The question here is which pressure brings the volume per atom of HfSnO4 (Cmmm) to 11.900 Å³, within 0.020 Å³. I ran PBEsol in VASP to find it. The available runs cover 0, 2.5, 5 and 7.5 GPa and nothing in between.

Starting at 0 GPa, I obtain 12.307 Å³. At this point the value was too high, and it is known that pressure lowers the volume per atom. Following that, I tried 5 GPa, which gave 12.028 Å³. A straight line through the last two runs reaches the target at about 7.3 GPa. The nearest setting available is 7.5 GPa, which gives 11.900 Å³. This result meets the target within the tolerance, and three runs were enough.